### Candidates from crystals that contain germanium with a target formation energy

The aim is to find, among 8 crystals that contain germanium, one with a formation energy of -0.4149 eV/atom, within 0.0200 eV/atom. Candidates are calculated one by one with MACE-MPA-0 in MACE 0.3.16. The volume per atom of each candidate is known from previous calculations:

| candidate | volume per atom (Å³) |
|---|---|
| SiGe7 (Cm) | 23.09 |
| MgGeN2 (P3m1) | 12.50 |
| NiPd3Ge4 (Pm) | 15.80 |
| CoAuSiGe (Pmn2_1) | 15.03 |
| Zr3Si2GeN8 (Pm) | 13.97 |
| HfSi2Ge3N8 (Pm) | 12.62 |
| Ti4Ni5SiGe2 (C2) | 13.52 |
| Fe3MoGe4 (R3) | 13.56 |

For crystals that contain germanium, previous results link a larger volume per atom to a higher formation energy in most cases, which informs the next choice.

The first candidate is SiGe7, with a calculated formation energy of 0.0025 eV/atom. The value is above the target, so NiPd3Ge4 comes next. Its volume per atom, 15.80 Å³, is smaller, and its result is -0.4048 eV/atom. This crystal meets the criterion, so no further candidates are checked.